## A wanted maximum zone-centre phonon frequency without LO shift within a set of crystals that contain fluorine

Among 14 crystals that contain fluorine, we look for a maximum zone-centre phonon frequency without LO shift of 476.49 cm⁻¹, within 10.00 cm⁻¹. The maximum zone-centre phonon frequency without LO shift of each candidate is calculated in turn, with MACE-MPA-0 in MACE.

Before starting, it helps to look at what is already known. The mean nearest-neighbour distance of each candidate has been calculated before and is given below.

| candidate | mean nearest-neighbour distance (Å) |
|---|---|
| RbIn2MoF6 (Fm-3m) | 2.3996 |
| Cs2NaFeF6 (Fm-3m) | 2.2770 |
| K2NaFeF6 (Fm-3m) | 2.2074 |
| CrInF5 (Immm) | 2.0407 |
| MnGa2FeF10 (C2/m) | 1.9236 |
| BaClF (P4/nmm) | 2.8843 |
| KF (rock salt) | 2.7117 |
| LiInNi2F8 (I422) | 2.0183 |
| SrClF (P4/nmm) | 2.7243 |
| YHF (half-Heusler) | 2.3722 |
| Sr2MnAlO5F (Pmmm) | 2.0658 |
| MgPdF4 (Cmmm) | 2.0578 |
| FeF2 (rutile) | 2.0666 |
| CrGaF5 (Immm) | 1.9220 |

Earlier results for crystals that contain fluorine show that those with a larger mean nearest-neighbour distance mostly have a lower maximum zone-centre phonon frequency without LO shift. We use this to guide the choice.

We begin with LiInNi2F8, which gives 490.41 cm⁻¹.

Too high. We therefore choose CrInF5, with a larger mean nearest-neighbour distance of 2.0407 Å, and obtain 615.13 cm⁻¹.

Here the rule of thumb fails: CrInF5 takes us further from the target. The mean nearest-neighbour distance alone does not decide the result, but we continue. Since we are above the target, we move to a larger mean nearest-neighbour distance. The candidate is Cs2NaFeF6 (2.2770 Å), and it gives 432.40 cm⁻¹.

The linear estimate gives a mean nearest-neighbour distance of about 2.2200 Å. The nearest candidate left is K2NaFeF6, whose mean nearest-neighbour distance is 2.2074 Å, and its result is 473.54 cm⁻¹.

This crystal is the one we were looking for, since its result lies within the tolerance of the target.